For Si3GeSn4 (R3m), we search for the biaxial strain in the (0001) plane that gives an in-plane stress of -0.56 GPa within 0.06 GPa. The runs use GFN1-xTB in tblite 0.8.0. Calculations are available only at -1, -0.5, +0.5 and +1 %.

Run one uses +0.5 % and gives 0.29 GPa. Because more stretching needs more tensile stress, a result that is too high points to -1 %. That setting gives -0.56 GPa. It matches the target of -0.56 GPa within the tolerance. No further runs are needed.